**The pressure at which GaInO3 (C2/m) reaches a target minimum direct gap**

The question here is which pressure sets the minimum direct gap of GaInO3 (C2/m) to 3.29 eV, within 0.01 eV, and we answer it with HSE06@PBE calculations in GPAW 26.7.0. A relaxation with PBEsol provides the crystal structures used here. Calculations are possible at 0, 2, 4, 6 and 8 GPa and at no intermediate or further settings.

The search begins at 0 GPa, where the result is 3.03 eV.
A first result below the target at the outermost setting leaves only one direction open. The search therefore turns to 2 GPa and finds 3.10 eV.
A straight line through the last two runs reaches the target at about 7.4 GPa. The nearest available setting is 8 GPa, and it gives 3.29 eV.
The result meets the target within the tolerance, and the search stops after three runs.